# Finding the biaxial strain in the (0001) plane that gives Cr5FeTe3Se3 (P3m1) a target volume per atom

Search for Cr5FeTe3Se3 (P3m1): at what biaxial strain in the (0001) plane is the volume per atom equal to 18.21 Å³, within 0.02 Å³? Each run is a PBEsol calculation in VASP 6.6.1. Runs are available only at -1.5, -1, -0.5 and 0 %.

The first run is at 0 %. It gives 18.43 Å³. So far the value is too high. The search moves to -1 % because stretching a crystal usually gives it more volume. Result: 18.22 Å³. This meets the target of 18.21 Å³. No further runs.